Among 12 crystals that contain magnesium, the task is to identify a crystal whose Debye temperature equals 335.9 K within 20.0 K. Each candidate in turn is calculated with SevenNet-l3i5 in SevenNet. Earlier calculations provide the mean nearest-neighbour distance of each candidate, and the table below summarises them.

```
candidate           mean nearest-neighbour distance (Å)
MgCdGeSnO6 (R3)                                    2.00
Mg4ZrSiO8 (C2/m)                                   1.92
MgZn3Cd2O6 (R3)                                    2.03
MgZnTeSe (Pmm2)                                    2.59
Sr3MgO (Pm-3m)                                     2.91
MgCd2SeS2 (P3m1)                                   2.56
Mg2ZrHfO6 (P4/mmm)                                 2.21
Mg3Al2S6 (R3)                                      2.31
MgRuN2 (R3m)                                       1.93
Mg6TeSO12 (R-3)                                    1.89
Mg6Se5S (R3)                                       2.54
Mg5ZnAl2 (Amm2)                                    2.97
```

Among crystals that contain magnesium, earlier results show that those with a larger mean nearest-neighbour distance mostly have a lower Debye temperature. This trend guided the choice of candidates.

As a starting point, Sr3MgO is calculated, giving a Debye temperature of 243.9 K. As this is below the target, the next candidate is MgZnTeSe, whose mean nearest-neighbour distance of 2.59 Å is smaller. Its calculation yields 220.5 K. For MgZnTeSe, the value moved away from the target rather than towards it. The mean nearest-neighbour distance therefore does not determine the outcome on its own, and the search goes on. With the result too low, Mg3Al2S6 is chosen next for its smaller mean nearest-neighbour distance of 2.31 Å. It gives 349.0 K. The search is complete with Mg3Al2S6, which reaches 349.0 K and so meets the target of 335.9 K after three runs.